Finding a target formation energy among crystals that contain molybdenum

Calculations with r2SCAN+SOC in the unnamed plane-wave code, one candidate at a time, should find which of 14 crystals that contain molybdenum has a formation energy of 0.23 eV/atom within 0.05 eV/atom. The table below lists the volume per atom of every candidate, taken from earlier calculations.

| candidate | structure | volume per atom (Å³) |
|---|---|---|
| Nb4MoC2N3 | P-6m2 | 10.87 |
| TiMo2SiC4 | P3m1 | 12.29 |
| MoGeC2 | R3m | 12.49 |
| Ti3MoSi2 | Fmm2 | 15.04 |
| Ti3MoN4 | Pmmm | 9.62 |
| TaMoCN | Pmm2 | 10.58 |
| Ti3MoC4 | I4/mmm | 10.11 |
| TiMo8 | I4/mmm | 15.64 |
| InMo3 | P4/mmm | 17.01 |
| NbMo3N4 | P-6m2 | 10.20 |
| TaMo2SiC4 | P3m1 | 12.51 |
| WMoSi2Ge2 | Amm2 | 14.21 |
| GaMo2C | P6_3/mmc | 13.24 |
| Ta2GaMo | Heusler | 16.53 |

Among crystals that contain molybdenum, a larger volume per atom mostly goes with a higher formation energy, as earlier results show. The search uses this to choose its candidates.

A first calculation for Ti3MoN4 yields -1.52 eV/atom. Since the value is too low, we choose InMo3, with a larger volume per atom of 17.01 Å³. The calculation gives 0.24 eV/atom. That matches the target of 0.23 eV/atom, and the search stops after two runs.